We seek the strain along [100] under uniaxial stress at which the transverse strain of Ta2Nb2AsP3 (C2) reaches 0.5 % within 0.1 %, using calculations with PET-OMat-S in UPET. Runs exist for -2, -1, +1 and +2 % and for no other setting.

Starting at +2 %, the result is -0.5 %. The current value is too low, and a crystal that is stretched in one direction usually shrinks across it. Accordingly, -1 % is tried next and yields 0.2 %. A linear estimate from the last two runs puts the target at about -2.3 %. The nearest setting available is -2 %, which gives 0.5 %. This meets the target within tolerance, which ends the search.